I search for the pressure that gives GaInSeS (P-6m2) a volume per atom of 22.8 Å³ (tolerance 0.1 Å³), calculating with PBE+D3(BJ) in CP2K. The settings available to me are 0, 2, 4 and 6 GPa, and no others.

I start at 4 GPa, which gives 23.1 Å³.

The value so far is too high. Since pressure lowers the volume per atom, I moved to 6 GPa, which gives 22.4 Å³. Search finished with no setting inside the tolerance. 4 GPa and 6 GPa sit next to each other and their results enclose 22.8 Å³. The better of the two is 4 GPa, giving 23.1 Å³. A straight line through both results crosses 22.8 Å³ at about 4.9 GPa.